### Finding a target work function among films that contain sulfur

Among 12 films that contain sulfur, we look for one that reaches a work function of 3.804 eV, within 0.050 eV, calculating each candidate with PBEsol in VASP. The table below lists the mean nearest-neighbour distance of every candidate, taken from earlier calculations.

| candidate | crystal structure | film | mean nearest-neighbour distance (Å) |
|---|---|---|---|
| In3TeSeS(11-20) | P3m1 | 4.1 Å | 2.68 |
| Pb5Te2S3(11-20) | R-3m | 6.5 Å | 2.85 |
| Ta3W3S2O10(100) | – | 10 Å, S at the surface | 2.04 |
| MnCoS2(10-10) | P-3m1 | 5.7 Å | 2.22 |
| LiNiSO(11-20) | R3m | 4.6 Å | 1.93 |
| NaCrS2(11-20) | R-3m | 5.3 Å | 2.39 |
| Hf3S4(001) | C2/m | 5.6 Å | 2.53 |
| Pt3Se4S2(010) | C2/m | 3.7 Å | 2.34 |
| CoMo2S4(100) | C2/m | 11.0 Å | 2.25 |
| ZnNiS4(010) | P2_1/c | 5.7 Å | 2.18 |
| Pt2TeS(010) | P2_1/m | 3.8 Å | 2.28 |
| PdPtS2(110) | Pmm2 | 6.0 Å | 2.25 |

Earlier results for films that contain sulfur show that those with a larger mean nearest-neighbour distance mostly have a smaller work function, and this guides the choice of the next candidate.

1. Starting with LiNiSO(11-20), we find a work function of 4.814 eV.
2. This is too high, so the next candidate has a larger mean nearest-neighbour distance: NaCrS2(11-20), with 2.39 Å. It gives 3.809 eV.

That matches the target of 3.804 eV, and the search stops after two runs.